**Reaching a set lattice parameter a in FeO (rock salt) by varying the share of Fe replaced by Mg**

Which share of Fe replaced by Mg puts the lattice parameter a of FeO (rock salt) at 4.342 Å, within 0.004 Å? Calculations with SevenNet-l3i5 in SevenNet settle it. Runs are only available at 0, 25, 50, 75 and 100 %.

Starting at 75 %: 4.285 Å.
Too low, but one run can't show which way to move. A second run at 25 %: 4.318 Å.
Right direction, but not far enough, so next is 0 %: 4.342 Å.
That is within the tolerance, so the search stops here.